Matching a set density for BeSe (NiAs type) by varying the pressure

Runs with PET-OMat-S+D3(BJ) in UPET are used to determine the pressure at which BeSe (NiAs type) has a density of 5.421 g/cm³, within 0.020 g/cm³. Results can only be obtained for 0, 2, 4, 6 and 8 GPa.

The first run, at 0 GPa, gives 5.127 g/cm³. At this stage the result is too low. It is known that pressure raises the density, so the search moved to 4 GPa, which gave 5.309 g/cm³.

The last two runs, joined by a straight line, reach the target at approximately 6.5 GPa. The next run is therefore at 6 GPa, which gives 5.407 g/cm³. The result is within the tolerance, and no further runs are needed.